### Shear strain between [0001] and [11-20] as a control on the minimum optical phonon frequency of InTlS2 (R-3m)

Which shear strain between [0001] and [11-20] gives InTlS2 (R-3m) a minimum optical phonon frequency of 23.37 cm⁻¹, within 1.00 cm⁻¹? We answer this with PBEsol calculations in VASP. The answer has to come from a fixed set of settings, because runs are possible only at 0, +2.25, +4.5 and +6.75 %.

The first run, at 0 %, gives 46.51 cm⁻¹.

Our first choice is the setting at one end of the range, and the result is too high. Only one side is left to search. We continue with +2.25 %, which gives 42.00 cm⁻¹.

That brings us closer without reaching the target. We go further, to +4.5 %, which gives 34.30 cm⁻¹.

We fit a straight line to the last two runs and read off about +7.7 %. The run at +6.75 %, nearest to that, gives 23.67 cm⁻¹.

The result matches 23.37 cm⁻¹ within the tolerance, which ends the search.